Our candidates are 9 sheets that contain sulfur. The goal is an interlayer binding energy of 0.360 J/m², within 0.009 J/m². Each calculation uses PBE+D3(BJ) in GPAW 26.7.0 and covers one crystal. Here is the layer spacing of each candidate, as found in earlier calculations.

| candidate | form | layer spacing (Å) |
|---|---|---|
| PtSeS | turned 180°, S over Pt | 5.19 |
| VS2 | parallel, S over a deeper S | 5.63 |
| Bi2Se2S | parallel, Se over Se | 10.38 |
| PtS2 | turned 180°, S over a deeper S | 5.15 |
| MoTeS | parallel, S over a hollow | 6.48 |
| WSeS | turned 180°, Se over S | 6.81 |
| TiS2 | parallel, S over Ti | 5.82 |
| WS2 | parallel, S over S | 6.67 |
| NbSeS | turned 180°, Se over a hollow | 5.97 |

Earlier results for sheets that contain sulfur link the two properties the opposite way: a larger layer spacing mostly comes with a lower interlayer binding energy. This holds for sheets that contain sulfur, and we use it to guide the choice. Our first calculation is for TiS2. It gives 0.420 J/m². Too high. The next candidate should have a larger layer spacing. We choose WS2, whose layer spacing is 6.67 Å, and get 0.355 J/m². It meets the target within the tolerance. We have found our crystal.